The task is to find the pressure at which the density of La3Ti2N3O4 (I-4m2) reaches 6.961 g/cm³, within 0.020 g/cm³. PBEsol calculations in VASP provide the answer. The setup permits calculations at 0, 4, 8 and 12 GPa and at no other settings.

We start at 0 GPa and obtain 6.563 g/cm³.

The current result is too low, and pressure raises the density. The search therefore tries 4 GPa next and obtains 6.699 g/cm³.

From the last two runs, a linear estimate gives about 11.7 GPa. The closest setting is 12 GPa, and it gives 6.948 g/cm³.

This is close enough to 6.961 g/cm³ to meet the tolerance, so no further runs follow.